For AlH3 (Fd-3m) we ask which share of Al replaced by Ga gives a band gap of 1.99 eV within 0.10 eV. The answer comes from a series of PBE calculations carried out in GPAW. The available settings are 0, 25, 50, 75 and 100 %, and no others can be used for a run.

We start at 0 % and obtain 3.11 eV. The first run used a setting at one end of the range, and its value came out too high. That leaves only settings on one side, so the next run uses 50 %, which gives 1.11 eV. Fitting a straight line through the last two results gives about 28 %. The next run is at 25 %, as close as we can get, and it gives 1.99 eV. This matches the target of 1.99 eV within the tolerance, so the search stops after three runs.